# Biaxial strain in the (0001) plane required for a given in-plane stress of Co3Sn2S2 (R-3m)

Calculations with PBE in VASP determine which biaxial strain in the (0001) plane brings the in-plane stress of Co3Sn2S2 (R-3m) to -2.01 GPa, within 0.20 GPa. Only the settings -1, -0.5, +0.5 and +1 % are accessible to the calculations.

At +0.5 %, the first calculation yields 0.98 GPa.

The current value is too high. Since more stretching needs more tensile stress, the next run moves to -1 %, which gives -2.12 GPa.

With this result inside the tolerance of the target, the search is complete.